Our question is which of 13 crystals that contain tantalum has a formation energy equal to -0.17 eV/atom, within a tolerance of 0.02 eV/atom. We answer it by calculating one candidate at a time, with PBE in SIESTA 5.4.2.

For each candidate, the volume per atom is known from earlier calculations and is shown below.

| candidate | structure | volume per atom (Å³) |
|---|---|---|
| TaCo2Ir | P4/mmm | 13.13 |
| TiTaN2 | P4/mmm | 10.28 |
| TaWSi4 | Pmma | 14.51 |
| Ta3Sb | Pm-3n | 18.74 |
| TaNbMoSi6 | P222_1 | 14.35 |
| TaNbMo2 | Heusler | 16.87 |
| TaNb2WC4 | R3m | 11.10 |
| TaNiSi | half-Heusler | 15.24 |
| TiTa2W | C2/c | 17.33 |
| TaAl | P4/mmm | 16.83 |
| Ta3VSe10 | Cm | 29.32 |
| TaCo2Ru | P4/mmm | 13.01 |
| TaWMoAs3 | P3m1 | 17.03 |

To choose among the candidates, we can draw on earlier results for crystals that contain tantalum. In these, crystals with a larger volume per atom mostly have a higher formation energy. For the first run we choose TiTa2W, and obtain 0.00 eV/atom. We are above the target, so we look for a smaller volume per atom. The choice falls on TaNiSi, with 15.24 Å³, which gives -0.32 eV/atom. From a straight line through the last two results we estimate a volume per atom of about 16.22 Å³. The best match among the remaining crystals is TaAl (16.83 Å³), for which we find -0.22 eV/atom. A linear estimate from the last two results suggests a volume per atom of roughly 17.62 Å³. Among those left, TaWMoAs3 is the nearest, at 17.03 Å³. Its result is -0.13 eV/atom. The result lies above the target. We therefore turn to TaNbMo2, which has a smaller volume per atom of 16.87 Å³, and obtain -0.16 eV/atom. This is the crystal we were looking for, and the search ends here after five runs.